Calculations with PBE+D3(BJ) in VASP were used to determine the pressure for which AlGaB2N4 (P-6m2) reaches an effective electron mass of 0.756 mₑ, within 0.009 mₑ. Calculations are available only at 0, 1, 2 and 4 GPa, so the answer is limited to these settings.

Starting at 2 GPa, we obtain 0.649 mₑ. The value is below the target, but a single run gives no direction, so we tried 4 GPa next and obtained 0.584 mₑ. Moving the wrong way, the result called for a run on the other side, at 1 GPa, which yields 0.691 mₑ. From a straight line through the two latest points, the target should lie at about -0.8 GPa. The closest setting, 0 GPa, gives 0.756 mₑ. With this the target of 0.756 mₑ is met within the tolerance, and the search is complete.

Taken together, the runs described above are shown in the table below in the sequence in which they were done.

```
pressure (GPa),electron mass (mₑ)
2,0.649
4,0.584
1,0.691
0,0.756
```